## Selecting among crystals of four elements by bulk modulus

The goal is a bulk modulus of 40.32 GPa, within 1.00 GPa, and the candidates are 11 crystals of four elements. Calculations with PBE+D3(BJ) in the unnamed code are done for one candidate at a time. Earlier calculations give the volume per atom of each candidate, as listed below.

| candidate | structure | volume per atom (Å³) |
|---|---|---|
| AgBiSbI | R3m | 30.198 |
| ZrTi2SnTe8 | P2/m | 28.088 |
| Zr3Hf4TiS16 | P-3m1 | 21.319 |
| ZrTiSe2S2 | P-3m1 | 21.265 |
| Ba2ZrHfO6 | P4/mmm | 14.746 |
| LaYGeI2 | P2/m | 34.077 |
| Ga3InTe2Se2 | P3m1 | 28.262 |
| NbMoSe2S2 | P3m1 | 19.143 |
| NbSeSBr2 | Cm | 24.474 |
| Ta2Mo2TeSe7 | P3m1 | 21.085 |
| TaWAs2Cl2 | P-6m2 | 18.371 |

Since earlier results for crystals of four elements mostly pair a larger volume per atom with a lower bulk modulus, the volume per atom of each candidate serves as a guide to its bulk modulus. A first calculation for Ga3InTe2Se2 gives a bulk modulus of 27.88 GPa. That is too low. A candidate with a smaller volume per atom is needed, so ZrTi2SnTe8 (28.088 Å³) comes next and gives 35.76 GPa. This is too low, so the next candidate has a smaller volume per atom: Zr3Hf4TiS16, whose volume per atom is 21.319 Å³. It gives 40.16 GPa. This is the crystal the search was looking for.